At which pressure does the density of TiO2 (I4_1/amd) come to 4.003 g/cm³, within 0.008 g/cm³? Calculations with PBEsol in VASP answer this. At present, the runs are limited to 0, 2.5, 5 and 7.5 GPa.

Starting at 0 GPa gives a value of 3.896 g/cm³. The value so far is too low. Since pressure raises the density, the next run uses 2.5 GPa, which gives 3.950 g/cm³. A linear estimate from the previous two runs gives about 5.0 GPa. Next comes 5 GPa, the nearest available setting, with 4.003 g/cm³. That is within the tolerance. The setting sought is 5 GPa, with 4.003 g/cm³, found after three runs.